This memo describes a search among 12 crystals that contain bismuth for a crystal whose band gap on the k-point mesh is 2.69 eV, within 0.10 eV. Each candidate is calculated in turn with PBE+U in VASP 6.6.1. Gaps under 0.1 eV are given as zero. The following table gives the formation energy of the candidates, based on earlier calculations.

| candidate | structure | formation energy (eV/atom) |
|---|---|---|
| GaFeBiO4 | Imma | -1.704 |
| VAl7Bi4O18 | P2 | -2.782 |
| NiBiO3 | P-1 | -1.368 |
| GdFe2BiO6 | Pmc2_1 | -2.252 |
| NaNi2BiF8 | I422 | -2.541 |
| CrCoBi2O6 | P-1 | -1.688 |
| Cr2InBiO6 | R3 | -2.033 |
| NdGdBiSb3 | C2/m | -0.725 |
| NiBiO2F2 | C2/c | -1.780 |
| MnCrBi2O6 | C2/c | -1.890 |
| Mg2CoBiO6 | Cmcm | -1.897 |
| Sr5Ni2BiO10 | I4/mmm | -2.270 |

In earlier results for crystals that contain bismuth, the formation energy and the band gap on the k-point mesh mostly move in opposite directions, so that a higher formation energy tends to mean a smaller band gap on the k-point mesh. The candidates are picked with this in mind.

1. The search begins with Cr2InBiO6. Its band gap on the k-point mesh is 1.78 eV.
2. The result is below the target. We therefore move to a crystal with a lower formation energy, namely NaNi2BiF8 (-2.541 eV/atom), which gives 3.82 eV.
3. A linear estimate puts the target at a formation energy of about -2.260 eV/atom. Of the remaining crystals, GdFe2BiO6 comes closest with -2.252 eV/atom, and its calculation gives 2.64 eV.

With this result, the search for a crystal near 2.69 eV is complete.